# Picking a crystal with a given minimum direct gap from crystals that contain magnesium

Using PBEsol in VASP, we calculate the minimum direct gap of 15 crystals that contain magnesium one by one until one comes within 0.10 eV of 2.27 eV. These calculations start from structures that had already been relaxed with PBE.

Here are the candidates with their known mean atomic mass:

```json
[
  {"candidate": "SrMgCl4", "structure": "P4/mmm", "mean atomic mass (u)": 42.29},
  {"candidate": "Mg2GeSnO6", "structure": "R3", "mean atomic mass (u)": 33.59},
  {"candidate": "MgTi2GeO6", "structure": "R3", "mean atomic mass (u)": 28.87},
  {"candidate": "Mg3ZnO4", "structure": "R-3m", "mean atomic mass (u)": 25.29},
  {"candidate": "MgGeN2", "structure": "P2_1/c", "mean atomic mass (u)": 31.24},
  {"candidate": "MgTe", "structure": "wurtzite", "mean atomic mass (u)": 75.95},
  {"candidate": "Mg2SiGeO6", "structure": "R3", "mean atomic mass (u)": 24.53},
  {"candidate": "MgHgS2", "structure": "Cm", "mean atomic mass (u)": 72.25},
  {"candidate": "Mg2As2O7", "structure": "C2/m", "mean atomic mass (u)": 28.22},
  {"candidate": "Sr2MgMoO6", "structure": "Fm-3m", "mean atomic mass (u)": 39.15},
  {"candidate": "MgZnSi2O6", "structure": "R3", "mean atomic mass (u)": 24.18},
  {"candidate": "Mg4ZnO5", "structure": "R-3m", "mean atomic mass (u)": 24.26},
  {"candidate": "MgZnCdTe3", "structure": "P3m1", "mean atomic mass (u)": 97.48},
  {"candidate": "MgHf2O5", "structure": "Cmcm", "mean atomic mass (u)": 57.66},
  {"candidate": "Mg2WGeO6", "structure": "R3", "mean atomic mass (u)": 40.11}
]
```

For crystals that contain magnesium, earlier results suggest that the mean atomic mass and the minimum direct gap tend to move in opposite directions: a higher mean atomic mass mostly means a smaller minimum direct gap. That guides which candidate to try. The first candidate is MgZnSi2O6, and its minimum direct gap comes out as 4.36 eV. That is too high. The next candidate, MgHf2O5, has a higher mean atomic mass (57.66 u) and gives 4.70 eV. MgHf2O5 does not follow the rule of thumb: its result moved away from the target. So the mean atomic mass is not everything, and we continue. To bring the value down, we choose a crystal with a higher mean atomic mass, namely MgZnCdTe3 (97.48 u). The result is 0.89 eV. From the last two results, a straight line suggests a mean atomic mass of about 83.06 u. Among the remaining crystals, MgTe with 75.95 u is closest. It gives 2.26 eV. The result falls inside the tolerance, so this crystal is the one we were after.